For Y2O3 (Ia-3), the biaxial strain in the (001) plane is varied until the mean nearest-neighbour distance reaches 2.2494 Å within 0.0010 Å. Each run is a PBEsol calculation in VASP. No values are stored for settings other than -1.2, 0, +1.2 and +2.4 %.

First, at 0 %: 2.2403 Å. It is known that stretching a crystal usually moves its atoms apart. With the current value too low, the next setting is +1.2 %, and it gives 2.2497 Å. This meets the target: at +1.2 % the value is 2.2497 Å, close enough to 2.2494 Å, after two runs in all.